# Tuning the volume per atom of GePbSe3 (P3m1) by biaxial strain in the (0001) plane

The question is at which biaxial strain in the (0001) plane the volume per atom of GePbSe3 (P3m1) reaches 26.8 Å³, within 0.1 Å³. Calculations with rVV10 in the unnamed plane-wave code answer it. Each run must use one of the settings -3, -1.5, 0, +1.5 and +3 %.

Starting at 0 % gives a value of 26.2 Å³.

The result up to now is too low. The relevant fact is that stretching a crystal usually gives it more volume. This points toward +1.5 %. At +1.5 % the value is 26.5 Å³.

A straight line through the last two runs reaches the target at about +3.0 %. The nearest available setting is +3 %. It gives 26.8 Å³.

This lies within the tolerance, and the search ends.